## Finding the share of Ge replaced by C that gives Si4Ge (Cm) the wanted lattice parameter a

This part concerns Si4Ge (Cm). Using PBE calculations in GPAW, I search for the share of Ge replaced by C at which its lattice parameter a is 12.368 Å, give or take 0.050 Å. Runs are possible only at 0, 25, 50, 75 and 100 %, so the answer has to come from these settings.

I started at 0 %, which gives 12.962 Å.

Since the first value, taken at one end of the available settings, was too high, the remaining candidates all lie on a single side. Next comes 25 %, and it gives 12.641 Å.

Drawing a straight line through the last two results, I estimate the target at roughly 46 %. I ran the closest available setting, 50 %, and got 12.383 Å.

This result lies within the tolerance, and I ended the search at this point.

The runs described in this report are summarised below in the order they were made.

\begin{tabular}{lr}
\hline
share replaced (\%) & a (Å) \\
\hline
0 & 12.962 \\
25 & 12.641 \\
50 & 12.383 \\
\hline
\end{tabular}